The question is which of 13 films that contain selenium has a surface energy of 1.05 J/m², within 0.01 J/m². The surface energy is calculated for one candidate at a time with Stillinger-Weber in LAMMPS 22 Jul 2025.

The candidates and their mean nearest-neighbour distances, as obtained in earlier calculations, are as follows:

```
candidate         crystal structure    film  mean nearest-neighbour distance (Å)
ZnSe(10-10)                  P6_3mc  10.3 Å                                 2.45
Zn3Hg2Se5(100)                 Imm2   8.2 Å                                 2.49
Zn4CdSe5(11-20)                 R3m   8.1 Å                                 2.47
ZnCd2Se3(100)                 I-4m2   8.5 Å                                 2.54
Cd5SeS4(100)                   Imm2   8.3 Å                                 2.54
Cd3Se2S(010)                   Imm2   6.4 Å                                 2.56
CdSe(110)               zinc blende  10.8 Å                                 2.62
Zn2Cd3TeSe4(010)                 Cm   8.6 Å                                 2.54
Zn6Se5S(010)                     Cm  12.1 Å                                 2.41
Zn5Te2Se3(100)                 Imm2   8.2 Å                                 2.50
Zn4CdSeS4(11-20)                R3m   7.8 Å                                 2.37
ZnHgTeSe(11-20)                P3m1   6.5 Å                                 2.55
Zn2CdSe3(11-20)                P3m1   8.1 Å                                 2.48
```

In earlier results for films that contain selenium, those with a larger mean nearest-neighbour distance have mostly had a lower surface energy, and this guides the choice here.

The search begins with Zn6Se5S(010), for which the surface energy is 0.96 J/m².

That is too low, so the next candidate should have a mean nearest-neighbour distance that is smaller: Zn4CdSeS4(11-20), with 2.37 Å. It gives 1.05 J/m².

This is the crystal we were looking for, so the search stops here.